For YN (rock salt), we look for the share of Y replaced by Ti at which the shear modulus comes to 159.76 GPa within 6.00 GPa. All runs use PBEsol and are done in Quantum ESPRESSO. Runs can be done at 0, 25, 75 and 100 %, but not at any setting in between or beyond.

A first calculation at 25 % yields 142.64 GPa. The value is below the target, but one run alone cannot tell us which way to move. A second run at 75 % gives 170.41 GPa. The target of 159.76 GPa sits between the results of two neighbouring settings, 25 % and 75 %, but neither result is close enough. 75 % is the nearer of the two, with 170.41 GPa. Joining the two results with a straight line gives an estimate of about 56 %.